## Target density of YSc2In2N5 (Imm2) and the corresponding biaxial strain in the (001) plane

The question is at which biaxial strain in the (001) plane the density of YSc2In2N5 (Imm2) comes to 6.272 g/cm³, within 0.010 g/cm³. It was answered by calculations with PBEsol using VASP. The settings available for the runs are limited to -0.8, 0, +0.8 and +1.6 %.

Initially, a value of 6.492 g/cm³ was obtained at −0.8 %.

Because stretching a crystal usually lowers its density, a value that is too high indicates on which side the next setting should lie. Accordingly, 0 % was tried, with a result of 6.421 g/cm³.

By a linear estimate, the target is reached at about +1.68 %. The run at the nearest setting, +1.6 %, yielded 6.277 g/cm³.

This result is within the tolerance, so the search was concluded.